We seek the pressure at which Zn2Al3InO8 (R-3m) has a minimum direct gap of 4.86 eV, to within 0.02 eV. The minimum direct gap is calculated with HSE06 using VASP. The crystal structures were relaxed beforehand with r2SCAN. Consider only 0, 4, 8 and 12 GPa, since runs at any other setting are not possible here.

The run at 0 GPa returns 4.73 eV.

At the outermost setting the value is too low. The remaining candidates all lie on one side, and the next is 4 GPa. This run gives 4.85 eV.

This meets the target of 4.86 eV within the tolerance. The search ends after two runs.